Goal: find the strain along [001] under uniaxial stress at which the uniaxial stress of Nd2CuO4 (I4/mmm) reaches 3.5 GPa, within 0.3 GPa. Calculations with LDA in VASP are used to answer this. Available settings for the runs: -1.5, -0.75, +0.75 and +1.5 %, and no others.

Starting point -1.5 % yields -3.4 GPa. With the value too low and the fact that more stretching needs more tensile stress, -0.75 % is the next setting to run. It yields -1.7 GPa. The target should fall at about +1.54 %, going by a straight line through the last two runs. +1.5 % is the nearest available choice and gives 3.3 GPa. That is within tolerance, so the search stops here.